### Biaxial strain in the (110) plane as a control on the density of BaMoO3 (cubic perovskite)

My aim in this section is to find the biaxial strain in the (110) plane at which BaMoO3 (cubic perovskite) attains a density of 6.864 g/cm³, to within 0.020 g/cm³. The calculations were done with r2SCAN, using VASP. The available data are limited to the settings 0, +1, +2 and +3 %.

I started the search at 0 %, where the value comes out as 7.073 g/cm³. The value so far is too high. Since stretching a crystal usually lowers its density, I move to +1 %, which gives 6.995 g/cm³. Drawing a straight line through the two most recent points, I expect the target at about +2.7 %. The nearest setting I can use is +3 %, giving 6.835 g/cm³. The results at +1 % and +3 % fall on either side of the target. A run at +2 %, between them, gives 6.917 g/cm³. The closest I can get is +3 %, which gives 6.835 g/cm³. The target of 6.864 g/cm³ lies between the results for +2 % and +3 %, neighbouring settings with no other available setting between them, and neither is within the tolerance. Joining the two results by a straight line, I find the target at about +2.6 %.